Among 11 crystals of space group Pmm2, the task is to identify a crystal whose minimum optical phonon frequency equals 70.07 cm⁻¹ within 2.00 cm⁻¹. Each candidate in turn is calculated with PBE in VASP.

Earlier calculations provide the bulk modulus of each candidate, and the table below summarises them.

```
candidate	bulk modulus (GPa)
KLiTa2O6	150
Sr2Li2AsP	40
AlGaIn2P4	69
MgZn2HgSe4	50
AlGaBiSb	42
AlGaBiAs	48
AlGaBiP	52
AlGaSbAs	54
SrCdPCl	33
Al3Ga3AsP5	77
PtIrW2	319
```

For crystals of space group Pmm2, it is known from earlier results that the bulk modulus and the minimum optical phonon frequency mostly rise together: those with a higher bulk modulus tend to have a higher minimum optical phonon frequency. This served as a guide in choosing. As a starting point, PtIrW2 is calculated, giving a minimum optical phonon frequency of 99.84 cm⁻¹. Since the result lies above the target, the next candidate should have a lower bulk modulus. This is KLiTa2O6, with 150 GPa, and its calculation gives 73.71 cm⁻¹. As this is above the target, the next candidate is Al3Ga3AsP5, whose bulk modulus of 77 GPa is lower. Its calculation yields 71.32 cm⁻¹. The result agrees with the target of 70.07 cm⁻¹ within the tolerance, and the search among the crystals ends here.